## Finding the shear strain between [001] and [110] that gives MgS (rock salt) a chosen band gap

The question here is at which shear strain between [001] and [110] the band gap of MgS (rock salt) comes to 3.383 eV, to within 0.020 eV. Calculations with r2SCAN in the unnamed code are used to find it. For this question, results are available only for 0, +1.8, +3.6 and +5.4 %.

The first run, at 0 %, gives 3.463 eV.
Too high at the first, end-of-range setting. That leaves settings on one side only. The next, +3.6 %, gives 3.263 eV.
By a linear estimate through the last two runs, the target lies near +1.4 %. The run at +1.8 %, the nearest available setting, gives 3.370 eV.
This value is close enough to the target, so the search is finished.